Among 13 crystals that contain selenium, we seek one whose shear modulus equals 15 GPa within 1 GPa. The shear modulus is computed with Stillinger-Weber in LAMMPS, for a single candidate per run.

For each candidate, the mean nearest-neighbour distance is known from previous calculations, as listed here.

| candidate | structure | mean nearest-neighbour distance (Å) |
|---|---|---|
| ZnCd7TeSe3S4 | Pm | 2.5262 |
| ZnCd3Te2SeS | Pmm2 | 2.5659 |
| Hg4Te3Se | P3m1 | 2.7326 |
| Cd4Hg2SeS5 | P3m1 | 2.5348 |
| Zn3Cd3TeSe3S2 | Cm | 2.4852 |
| CdHg3SeS3 | Amm2 | 2.5419 |
| Hg2SeS | P-4m2 | 2.5663 |
| ZnCd2HgSe2S2 | R3m | 2.4921 |
| Zn8Te4SeS3 | I-4m2 | 2.4582 |
| Cd4Te2SeS | Pm | 2.6235 |
| Hg5Se4S | I-4m2 | 2.6069 |
| Cd3HgSe2S2 | Pmm2 | 2.5659 |
| Zn6Cd2TeSeS6 | Pm | 2.4005 |

Previous results for crystals that contain selenium suggest a rule we can use here: a larger mean nearest-neighbour distance mostly comes with a lower shear modulus. We pick candidates accordingly.

We start with Zn6Cd2TeSeS6 and obtain a shear modulus of 37 GPa. The result is above the target. We therefore choose a candidate with a larger mean nearest-neighbour distance, namely Hg4Te3Se (2.7326 Å), and obtain 15 GPa. The search is complete: this is the crystal we were after, found after two runs.